At which biaxial strain in the (0001) plane does the mean nearest-neighbour distance of YScInN3 (P3m1) reach 2.29 Å, within 0.01 Å? This is answered by calculations with PBE in the unnamed code. Within this protocol, a run can be made at each of -3, -1.5, 0, +1.5 and +3 %, and at no setting outside this list.

The first run, at -1.5 %, gives 2.31 Å.

So far the result is too high. It is known that stretching a crystal usually moves its atoms apart. The search therefore continues with -3 %, and the calculation returns 2.29 Å. The deviation from the target is now within the tolerance. The search therefore ends after two runs.